On the biaxial strain in the (001) plane at which Hf2SiSnO8 (I-4m2) attains a prescribed volume per atom

We seek the biaxial strain in the (001) plane at which Hf2SiSnO8 (I-4m2) attains a volume per atom of 12.182 Å³, within 0.020 Å³, using r2SCAN calculations in VASP 6.6.1. Calculations are, however, available only at -1, 0, +1 and +2 %, so the answer must be drawn from these settings alone.

The first run, at 0 %, gives 11.851 Å³. Because stretching a crystal usually gives it more volume, a value that is too low indicates which side of the range to explore. The next run, at +1 %, yields 12.014 Å³. Drawing a straight line through the two most recent results, one expects the target at roughly +2.0 %. At +2 %, the nearest available setting, the value is 12.180 Å³. This agrees with the target of 12.182 Å³ to within the tolerance, and the search ends after three runs.